**Finding the biaxial strain in the (010) plane at which WMo4As3P2 (Cm) reaches a target mean nearest-neighbour distance**

The task is to find the biaxial strain in the (010) plane at which WMo4As3P2 (Cm) has a mean nearest-neighbour distance of 2.4389 Å, to within 0.0010 Å. Calculations with SevenNet-0, performed in SevenNet 0.13.0, provide the answer. Each run must use one of the following settings: -2, -1, 0, +1 and +2 %.

Starting at +1 %, the value comes out as 2.4470 Å. The value obtained so far is too high. Since stretching a crystal usually moves its atoms apart, the next run uses 0 %, which gives 2.4396 Å. This result lies within the tolerance of the target, and the search ends here.